# Search for a target ionisation energy among films that contain silicon

I go through 10 films that contain silicon one by one, calculating the ionisation energy with PBEsol in GPAW, until one is within 0.1 eV of 4.6 eV.

Earlier calculations give the following band gap for the candidates:

```
candidate        crystal structure                    film  band gap (eV)
Si3Sn(100)                  Pmn2_1        10.1 Å, H-capped           0.91
In2SiSnO7(010)                  Cm                  13.3 Å           2.00
Si5Se2O8(10-10)                  –  7 Å, Se at the surface           1.41
Si5S2O8(100)                     –  10 Å, S at the surface           0.59
HfSiO4(10-10)               P6_3mc                   5.1 Å           4.56
SiGeSn(100)                   Ima2         4.1 Å, H-capped           1.77
Zn2SiO4(110)                 I-42d                   5.0 Å           2.80
SiGe(010)                     Ama2         5.5 Å, H-capped           1.84
ZrSiO4(110)               I4_1/amd                   7.0 Å           4.18
SnSiO4(010)                 P2_1/c                   6.8 Å           2.04
```

In earlier results for films that contain silicon, band gaps and ionisation energies mostly rise together, a larger band gap with a higher ionisation energy. That guides which candidate I try.

First candidate: Si5S2O8(100). Its ionisation energy comes out as 4.4 eV. Below target, so I go to Si3Sn(100), with a larger band gap of 0.91 eV, and get 4.6 eV. This is the crystal I was looking for, and the search ends after two runs.